Which of 9 films with (110) faces that contain arsenic has an ionisation energy of 4.77 eV, within 0.03 eV? The ionisation energy is calculated with PBEsol in GPAW, one candidate at a time. The crystal structures were relaxed beforehand with PBE.

Each candidate has a band gap from earlier calculations. These are listed below.

```
candidate       crystal structure                     film  band gap (eV)
In2SbAs(110)                    –   9 Å, As at the surface            0.6
LiCdAs(110)          half-Heusler                    8.9 Å            0.5
CdSiAs2(110)                I-42d                    4.2 Å            1.0
AlAs(110)                       –  10 Å, As at the surface            0.8
Ga5Sb3As2(110)                  –  11 Å, As at the surface            0.3
Al5Sb2As3(110)                  –  10 Å, Sb at the surface            0.2
GaAs(110)             zinc blende                   16.3 Å            0.7
InAs(110)             zinc blende                   19.6 Å            0.2
Ga3AsP2(110)                    –  12 Å, As at the surface            1.0
```

Among films with (110) faces that contain arsenic, a larger band gap has mostly gone with a higher ionisation energy in earlier results. The search uses this as a guide.

For CdSiAs2(110), the first candidate, the ionisation energy is 5.41 eV. Too high. A crystal with a smaller band gap is chosen, LiCdAs(110) (0.5 eV), and gives 4.26 eV. The last two results define a straight line that reaches the target at a band gap of about 0.7 eV. The next candidate, GaAs(110) (0.7 eV), gives 4.86 eV. Above target, so the next candidate is In2SbAs(110), with a smaller band gap of 0.6 eV. It gives 4.78 eV. With this result inside the tolerance, the crystal is identified and the search is complete after four runs.